A crystal with a specified formation energy from among crystals that contain carbon

Calculations with the unnamed code at the rVV10 level were carried out candidate by candidate to find which of 13 crystals that contain carbon has a formation energy of −1.4422 eV/atom within 0.0600 eV/atom.

From earlier calculations, the mean nearest-neighbour distance is available for all candidates. These values are listed below.

\begin{tabular}{lrr}
\hline
candidate & structure & mean nearest-neighbour distance (Å) \\
\hline
C4S3Br4 & P-1 & 1.74 \\
SnAs2H22C16Br6F2 & P-1 & 1.40 \\
Nb2Si4C5 & R-3m & 1.97 \\
TaGeSnC & R3m & 2.31 \\
Si3GeSn2C6 & P-62m & 1.89 \\
H16C11S2 & P-1 & 1.19 \\
ZnH10C10Br4N2 & P2\_1/c & 1.35 \\
CO2 & Pa-3 & 1.17 \\
CSO & R3m & 1.30 \\
GeSnC2 & P-6m2 & 2.00 \\
Ga2CCl2 & P-3m1 & 2.36 \\
Ge2C3 & R-3m & 1.79 \\
TiSi2SnC2 & P3m1 & 2.09 \\
\hline
\end{tabular}

Earlier results for crystals that contain carbon show that those with a larger mean nearest-neighbour distance mostly have a higher formation energy. This guides the choice among the candidates.

We began with ZnH10C10Br4N2, whose formation energy comes out as −0.3181 eV/atom. The value lies above the target, and the next candidate, CO2, has a smaller mean nearest-neighbour distance of 1.17 Å. It yields −1.4472 eV/atom. This matches the target of −1.4422 eV/atom within the tolerance, so this crystal is the one in question.